We now ask at which strain along [001] under uniaxial stress the density of FeNi9Pt2 (P4/mmm) reaches 11.53 g/cm³, to within 0.01 g/cm³, and we answer this with calculations using PET-OMat-S in UPET. In answering this, we are restricted to the settings at which a run can be made, namely -2, -1, 0, +1 and +2 %.

Our first run is made at +2 % and returns 11.41 g/cm³. We know that stretching a crystal usually lowers its density. With the current value too low, this points us toward +1 %, and the run there gives 11.44 g/cm³. The straight line through the two most recent runs crosses the target at about −2.0 %. Taking the closest available setting, −2 %, we find 11.53 g/cm³. This meets the target of 11.53 g/cm³ within the tolerance, which brings the search to an end.